Which of 11 crystals of space group Cm has a minimum direct gap of 0.19 eV, within 0.04 eV? We answer this by calculating the minimum direct gap of one candidate after another with r2SCAN+rVV10 in VASP. Structural relaxation had been carried out with PBE+D3(BJ) before the present calculations.

The mean atomic mass, known beforehand for all candidates, is given in the table below.

\begin{tabular}{lr}
\hline
candidate & mean atomic mass (u) \\
\hline
Ga2TeSe & 86.50 \\
Bi3Sb3Te5Se4 & 129.74 \\
In6Se5S & 92.99 \\
Ta2PdBr3N3 & 83.34 \\
Hf2SeS3 & 88.69 \\
Ga6Se5S & 70.44 \\
In2Sb2Te3Se3 & 109.29 \\
W4Te3Se5 & 126.08 \\
Al6Se5S & 49.07 \\
Ga3In5Te3Se5 & 97.56 \\
In2TeSe & 109.05 \\
\hline
\end{tabular}

The choice of candidates follows a trend from earlier results for crystals of space group Cm: a higher mean atomic mass mostly comes with a smaller minimum direct gap.

For Ga2TeSe, the first candidate, the minimum direct gap comes out as 0.86 eV. Being above the target, the result calls for a higher mean atomic mass. The next candidate, W4Te3Se5 at 126.08 u, gives 1.11 eV. With W4Te3Se5, the result departs further from the target, contrary to expectation. Factors other than the mean atomic mass therefore matter, and we continue. Since the result exceeds the target, the next candidate has a higher mean atomic mass. This is Bi3Sb3Te5Se4 (129.74 u), which gives 0.18 eV. This crystal is therefore the one sought, found after three runs.